Screening crystals of space group R-3m that contain gallium by elastic constant C13

This entry identifies which of 8 crystals of space group R-3m that contain gallium has an elastic constant C13 of 38.93 GPa, within 1.00 GPa. It calculates the elastic constant C13 for one candidate at a time with r2SCAN in the unnamed plane-wave code. Each candidate already has a calculated formation energy from earlier work, listed here:

| candidate | formation energy (eV/atom) |
|---|---|
| AlGaAu2O4 | -1.70 |
| Ga3AlN4 | -0.48 |
| Y2ScGaN4 | -1.49 |
| GaCuO2 | -1.51 |
| GaAgO2 | -1.42 |
| AlGaAg2O4 | -1.80 |
| HfZn3Ga3 | -0.19 |
| AlGaCu2O4 | -1.89 |

In earlier results for crystals of space group R-3m that contain gallium, the elastic constant C13 is mostly lower when the formation energy is higher. The candidates are chosen with this in mind.

1. A calculation for Y2ScGaN4, the first candidate, gives an elastic constant C13 of 92.86 GPa.
2. That is too high, so the next candidate has a higher formation energy: HfZn3Ga3, with a formation energy of -0.19 eV/atom. It gives 38.33 GPa.

This crystal is the one the search looks for, so the search stops here.